Screening films that contain lead for a crystal with a given band gap

This section identifies a crystal among 10 films that contain lead whose band gap equals 1.0 eV within 0.1 eV. Each candidate is calculated in turn with PBEsol in CP2K.

The table below gives the mean nearest-neighbour distance of every candidate from earlier calculations.

```
candidate	crystal structure	film	mean nearest-neighbour distance (Å)
CdPbF4(001)	–	8 Å, Cd at the surface	2.29
RhPb(10-10)	P6/mmm	6.5 Å	2.74
Pb4TeSe2S(100)	C2/m	14.2 Å	2.88
Sn3Pb2Sb5(100)	–	15 Å, Pb at the surface	3.06
GePbTe2(100)	–	12 Å, Pb at the surface	3.01
Ba5Sn6Pb9(0001)	–	14 Å, Sn at the surface	3.37
SnPbF4(001)	–	8 Å, Sn at the surface	2.34
Pb2SeS(100)	Pmn2_1	8.6 Å	2.82
PbTe(001)	rock salt	9.8 Å	3.18
BaPb3(0001)	–	14 Å, Pb at the surface	3.45
```

The choice of candidates follows a trend seen in earlier results for films that contain lead. In these, a larger mean nearest-neighbour distance usually comes with a smaller band gap.

Our first calculation, for BaPb3(0001), gives 0.0 eV.

Since the result is too low, the next candidate has a smaller mean nearest-neighbour distance. PbTe(001) (3.18 Å) gives 0.6 eV.

From a straight line through the two most recent results, the target corresponds to a mean nearest-neighbour distance of about 3.00 Å. The closest remaining crystal is GePbTe2(100) (3.01 Å), with a result of 0.3 eV.

Contrary to the rule of thumb, GePbTe2(100) takes the value further from the target. The mean nearest-neighbour distance evidently does not decide the outcome alone, and the search goes on. To bring the value up, we move to Pb2SeS(100), which has a smaller mean nearest-neighbour distance (2.82 Å). Its result is 1.0 eV.

This crystal fulfils the criterion, which concludes the search.